### Share of Sn replaced by Pb needed for a chosen formation energy in Si8GeSn3 (Cm)

Question: at which share of Sn replaced by Pb does the formation energy of Si8GeSn3 (Cm) reach 0.305 eV/atom, within 0.009 eV/atom? We answer this with PBEsol calculations in VASP. Runs can be done at 0, 33.3, 66.7 and 100 % and nowhere else. Any answer has to come from one of these settings.

Starting point: 0 %. This gives 0.123 eV/atom. Run one sat at the edge of the available settings. The value it gave was too low. So the search can only move one way from here. Next up is 66.7 %, which gives 0.247 eV/atom.

The last two runs suggest, by a straight line, a setting of about 98 %. The closest we can use is 100 %. It gives 0.305 eV/atom. This value is close enough to the target of 0.305 eV/atom. The search took three runs.

All runs from this page are collected here. They appear in the order they were made.

```
share replaced (%),formation energy (eV/atom)
0,0.123
66.7,0.247
100,0.305
```